You vary the share of S replaced by Se for ZrTiS6 (Pm) until its maximum zone-centre vibration frequency comes to 573 cm⁻¹ within 2 cm⁻¹. The calculations run in the unnamed plane-wave code with r2SCAN+D3(BJ). Only the settings 0, 33.3, 50, 83.3 and 100 % are available for runs.

The search begins at 100 %, which gives 332 cm⁻¹. The first value is too low, and the setting behind it already lies at the edge of the range. The remaining candidates all lie on one side, and 50 % comes next. It yields 445 cm⁻¹. Still short of the target, you push on to 33.3 %. The result is 572 cm⁻¹. That meets the target within the tolerance. The search ends here, after three runs.